**Locating a specified maximum zone-centre phonon frequency without LO shift among crystals of space group Pmmm that contain carbon**

The search covers 8 crystals of space group Pmmm that contain carbon. Target: a maximum zone-centre phonon frequency without LO shift of 697.2 cm⁻¹, tolerance 20.0 cm⁻¹. Each candidate is calculated separately with PET-OMAD-S in UPET. Candidate mean nearest-neighbour distances from earlier calculations are tabulated below.

| candidate | mean nearest-neighbour distance (Å) |
|---|---|
| Hf3TiC4 | 2.25 |
| Ta3NbC4 | 2.21 |
| Ti2Nb2CN3 | 2.14 |
| Cu3TeC | 2.09 |
| Ta3VC4 | 2.16 |
| Na6SeC | 2.61 |
| Na6TeC | 2.65 |
| HfWSiC | 2.39 |

Among crystals of space group Pmmm that contain carbon, mean nearest-neighbour distance and maximum zone-centre phonon frequency without LO shift mostly move in opposite directions in earlier results: a larger mean nearest-neighbour distance goes with a lower maximum zone-centre phonon frequency without LO shift. The search uses this. First run: Na6SeC, giving 307.1 cm⁻¹. Since the value falls short of the target, Ti2Nb2CN3 is chosen next for its smaller mean nearest-neighbour distance of 2.14 Å. Result: 716.2 cm⁻¹. The target of 697.2 cm⁻¹ is met by this crystal, and the search stops here.